Matching a required minimum direct gap within crystals of space group P-4m2

This memo records a search among 8 crystals of space group P-4m2 for a minimum direct gap of 0.51 eV within 0.04 eV, calculating one candidate at a time with LDA in CP2K. The geometries used here come from an earlier relaxation with r2SCAN.

Each candidate's mean atomic mass is available in advance, as listed:

| candidate | mean atomic mass (u) |
|---|---|
| Al2Ga2As3P | 56.14 |
| Cd6Te5S | 112.04 |
| GeSiC2 | 31.18 |
| ZnCdSe2 | 83.93 |
| Zn6Te5S | 88.53 |
| GaIn5P6 | 69.14 |
| GaInP2 | 61.62 |
| GaAlN2 | 31.18 |

Earlier results for crystals of space group P-4m2 show that a higher mean atomic mass mostly goes with a smaller minimum direct gap. This guides the choice among crystals of space group P-4m2. The first candidate is Cd6Te5S, with a minimum direct gap of 0.41 eV. The last value is too low. Moving to a lower mean atomic mass, the next candidate is ZnCdSe2, with 83.93 u. It gives 0.52 eV. This is the crystal sought, and the search ends.